# Finding the biaxial strain in its plane that gives HfTeS (single layer) a target mean nearest-neighbour distance

This brief looks for the biaxial strain in its plane at which HfTeS (single layer) has a mean nearest-neighbour distance of 2.666 Å, to within 0.001 Å. The calculations use PBE and are run with CP2K. For reference, the available settings are -1.2, 0, +1.2 and +2.4 %, and no others.

We begin at +2.4 %, which gives 2.687 Å.

It is known that stretching a crystal usually moves its atoms apart. With the current value too high, the next setting to try is 0 %, which yields 2.666 Å. That is close enough to the target of 2.666 Å, and the search stops here.